Searching crystals of four elements for a given mean nearest-neighbour distance

Which of the 13 crystals of four elements has a mean nearest-neighbour distance of 1.6824 Å, give or take 0.0200 Å? I checked one candidate at a time with PBE calculations in Quantum ESPRESSO 7.5. Below is the mean atomic mass of each candidate, which was known beforehand.

| candidate | mean atomic mass (u) |
|---|---|
| InB4PN4 (R3m) | 25 |
| Sc2AlBiO6 (R-3) | 42 |
| Sr2NbAgO6 (Fm-3m) | 47 |
| BaCaHf2O6 (P4/mmm) | 63 |
| CsRb2Sn3Br9 (P-3m1) | 92 |
| RbLaIrO4 (I4mm) | 69 |
| AlGaInN3 (Cc) | 42 |
| Co2PdRuGe2 (P-6m2) | 78 |
| Zr3Hf3WN7 (I4mm) | 78 |
| La2VMnO6 (Fm-3m) | 48 |
| Sr2ZrSnO6 (Pmna) | 48 |
| Mg4TeSeS2 (P3m1) | 46 |
| Ba2TaSnO6 (P4/mmm) | 67 |

Earlier results for crystals of four elements show that those with a higher mean atomic mass mostly have a larger mean nearest-neighbour distance as well, so I used that to guide the choice.

Starting with AlGaInN3, I got a mean nearest-neighbour distance of 1.9613 Å. The value was above the target. Going to a lower mean atomic mass meant InB4PN4, at 25 u, which gave 1.6733 Å. That puts it within the tolerance, so I stopped the search with this crystal.